### Progress on adjusting biaxial strain in the (0001) plane to bring the volume per atom of ScAlInN3 (P3m1) to a target value

The question for ScAlInN3 (P3m1) is at which biaxial strain in the (0001) plane its volume per atom reaches 11.046 Å³, within 0.020 Å³. We answer it with PBEsol calculations in VASP. We can run the calculation at -1, 0, +1 and +2 %, but not at settings between these values.

At 0 %, the starting point, the result is 10.708 Å³.

Our current value was too low. Physics helps here: stretching a crystal usually gives it more volume. That fixes the side of the next setting, +1 %, and the run there gave 10.874 Å³.

A linear estimate from the two most recent runs gives about +2.0 %. The nearest available setting is +2 %, which yields 11.040 Å³.

This lies close enough to the target value of 11.046 Å³, so no further runs are needed.